For AlSb (zinc blende), the aim was to find the strain along [110] under uniaxial stress at which the minimum direct gap came to 2.281 eV, to within 0.005 eV. This was done by calculations with G0W0@PBE, using VASP 6.6.1. The atomic positions and cells had been relaxed with PBEsol before the present calculations were made. No settings other than -2.4, -1.6, -0.8 and 0 % could be used for the runs.

Starting at 0 %, the calculation gave 2.331 eV.

The first run used the extreme setting at one end of the available range, and its value was already too high. Only settings on one side of it could therefore bring the value down, and the next run used -1.6 %, which gave 2.282 eV. It fell within the tolerance, so the search stopped at this point.